## Searching crystals of space group P3m1 for a target bulk modulus

Using PET-OMAD-S in UPET, the bulk modulus is calculated candidate by candidate until one of the 12 crystals of space group P3m1 comes within 9.0 GPa of 40.6 GPa.

Earlier calculations give the mean nearest-neighbour distance for every candidate, as listed here.

| candidate | mean nearest-neighbour distance (Å) |
|---|---|
| Be3CdSe2S2 | 2.175 |
| MgCd3TeSe3 | 2.636 |
| ZnCd4HgTe4Se2 | 2.694 |
| Li2AlGa2As | 2.633 |
| Hf2VCN2 | 2.164 |
| Ga5InP6 | 2.374 |
| GaInAs2N4 | 2.007 |
| Zn3CuAg | 2.479 |
| HfV2CN2 | 2.094 |
| Ga3SbP2 | 2.395 |
| CdCu3Se2S2 | 2.291 |
| Ta2WMo2C5 | 2.191 |

Earlier results for crystals of space group P3m1 show that those with a larger mean nearest-neighbour distance mostly have a lower bulk modulus. This guides the choice of candidates.

1. Starting with Li2AlGa2As, the calculation gives 51.6 GPa.
2. With the result too high, MgCd3TeSe3 follows, having a larger mean nearest-neighbour distance of 2.636 Å. It gives 46.4 GPa.

This is the crystal that was looked for, so the search ends here.